### Tuning the density of BiSb3Te4Se2 (R3m) by varying the biaxial strain in the (0001) plane

For BiSb3Te4Se2 (R3m), a density of 6.976 g/cm³ is wanted, with a tolerance of 0.020 g/cm³. The biaxial strain in the (0001) plane is changed from run to run, and the density is calculated each time with PET-OMat-S+D3(BJ) in UPET. Calculations can be run only at the following settings: -4.5, -3, -1.5 and 0 %.

The search is started at 0 %, where 6.774 g/cm³ is obtained. A value that is too low has been obtained. As stretching a crystal usually lowers its density, the next run is made at -1.5 %. This run yields 6.862 g/cm³.

A straight line through the last two runs reaches the target at about -3.4 %. The nearest setting available is -3 %, where 6.971 g/cm³ is obtained. The required accuracy has been reached, and the search is finished with three runs.